We looked for the share of S replaced by Se at which the density of MgS (rock salt) comes to 3.5 g/cm³, give or take 0.1 g/cm³. All runs were done with r2SCAN+D3(BJ)-ATM in the unnamed plane-wave code. Runs exist for 0, 50, 75 and 100 % and for no other settings.

At 75 %, the first result is 3.9 g/cm³. That is too high, and one run doesn't show which way to go, so a second run follows at 50 %. It gives 3.5 g/cm³. It is within the tolerance, so the search is done after two runs.